Which of 13 crystals that contain oxygen has an effective electron mass of 0.30 mₑ, within 0.05 mₑ? The effective electron mass is calculated with PBE in SIESTA 5.4.2, one candidate at a time. The calculations start from structures already relaxed with PBEsol. The table lists the band gap for each candidate, taken from earlier calculations.

| candidate | band gap (eV) |
|---|---|
| HfSi2GeO8 (Imm2) | 2.665 |
| HfSi2GeO8 (C222) | 3.460 |
| Al2O3 (R-3c) | 6.076 |
| LaScO3 (Pnma) | 3.968 |
| InGaZnO4 (R3m) | 1.352 |
| ZnCdSb2O7 (Imma) | 0.614 |
| Sr3ScNbO7 (I4mm) | 0.445 |
| La2ScAlO6 (P4/mmm) | 2.946 |
| HfSnPb2O6 (P4/mmm) | 2.418 |
| AlAgW2O8 (C2/c) | 1.763 |
| LuYAl2O6 (R32) | 5.373 |
| Ca2LaNbO6 (Fm-3m) | 2.972 |
| MgZnCdO3 (P3m1) | 1.186 |

Earlier results for crystals that contain oxygen link band gap and effective electron mass: where the band gap is larger, the effective electron mass is mostly larger. This rule guides the search.

The search starts with Al2O3, which gives 0.38 mₑ.

That is too high, so a crystal with a smaller band gap comes next: LuYAl2O6, with 5.373 eV. It gives 1.38 mₑ.

Contrary to the rule of thumb, LuYAl2O6 lands further from the target. Band gap alone does not decide the outcome, and the search continues. Since the value is too high, HfSnPb2O6 follows, with its smaller band gap of 2.418 eV. The result is 0.29 mₑ.

It is therefore the crystal that was sought, and no further candidates need checking.